**Pressure as a control on the volume per atom of ZrTiW2Si4 (Pmm2)**

For ZrTiW2Si4 (Pmm2), the question is which pressure yields a volume per atom of 14.355 Å³ within 0.060 Å³. Calculations with r2SCAN, carried out in VASP, provide the answer. Calculations are available only at the following settings: 0, 4, 8 and 16 GPa.

At 4 GPa, the initial run returns 15.223 Å³.

The current value is too high, and the physics offers a clear guide here: pressure lowers the volume per atom. Following this, the search turns to 16 GPa, where the value is 14.342 Å³.

This meets the target of 14.355 Å³ within the tolerance, which concludes the search after two runs.